# Finding the thickness of a film with (100) faces that gives GaAlP2 (P-4m2) a chosen minimum direct gap

At which thickness of a film with (100) faces does the minimum direct gap of GaAlP2 (P-4m2) reach 0.674 eV, to within 0.040 eV? We answer this with PBE calculations in Quantum ESPRESSO 7.5. Runs are possible only at the following settings: 5.8, 9.7, 13.6 and 17.5 Å.

Starting at 9.7 Å, we get 1.373 eV. The result lies too high. A single run shows no direction, so we add one at 17.5 Å, giving 1.588 eV. That moved away from the target. We go to the other side instead, to 5.8 Å, and get 0.693 eV. This is within the tolerance, so the search ends here.